## Finding the biaxial strain in the (001) plane that gives Ta5NbN3 (Cm) a desired mean nearest-neighbour distance

For Ta5NbN3 (Cm), the biaxial strain in the (001) plane is sought at which its mean nearest-neighbour distance comes to 2.146 Å, within 0.002 Å, by means of r2SCAN calculations performed with the unnamed code. Calculations are available only at -2, -1, 0, +1 and +2 %, so the answer can be given only in terms of these settings.

The first run, at -2 %, gives 2.132 Å.

It is established that stretching a crystal usually moves its atoms apart. As the value found up to this point is too low, the search continued at 0 %, where the calculation gave 2.147 Å.

The result is thus within the tolerance, which concludes the search after two runs.